Among 12 single layers, one with an electron affinity of 5.815 eV, within 0.070 eV, is sought. Each candidate gets its own LDA calculation in GPAW. Geometries come from an earlier relaxation with PBE.

Band gap of each candidate, from earlier calculations:

| candidate | band gap (eV) |
|---|---|
| WMo2S6 | 1.7 |
| Hf4Se5S3 | 0.5 |
| SnBiSbSe4 | 0.5 |
| Bi5SbTe9 | 0.8 |
| WMoTe2S2 | 1.2 |
| CrBr3 | 1.3 |
| Sb2Te3 | 0.7 |
| WMoSe4 | 1.5 |
| SiGeSn2S8 | 0.6 |
| CrI3 | 1.1 |
| SiGeSn2Se6S2 | 0.3 |
| CrCl3 | 1.5 |

Among single layers, a larger band gap has mostly gone with a smaller electron affinity in earlier results, so that guides which candidate to try.

1. The first candidate is CrCl3. Its electron affinity comes out as 5.239 eV.
2. Since the value is too low, CrI3 is tried next for its smaller band gap of 1.1 eV. It gives 4.805 eV.
3. CrI3 breaks the rule of thumb: its result lies further from the target. The band gap does not settle everything, and the search continues. To raise the result, the next crystal has a smaller band gap: SiGeSn2Se6S2, at 0.3 eV. Its calculation gives 5.859 eV.

Found after three runs: this crystal is within the tolerance of the target value.